### Adjusting the strain along [100] under uniaxial stress to reach a set volume per atom in GaRu2Bi (P2_1)

At which strain along [100] under uniaxial stress does the volume per atom of GaRu2Bi (P2_1) come to 16.387 Å³, within 0.006 Å³? This was determined from PBEsol calculations performed in VASP. Runs are available at -1.5, -0.75, 0, +0.75 and +1.5 % and at no other settings.

An initial calculation at 0 % returned 16.444 Å³.

The value obtained so far was too high. Since stretching a crystal usually gives it more volume, the next run used -1.5 %, which gave 16.391 Å³. The result is within the tolerance, and no further runs were needed. In total the search took two runs.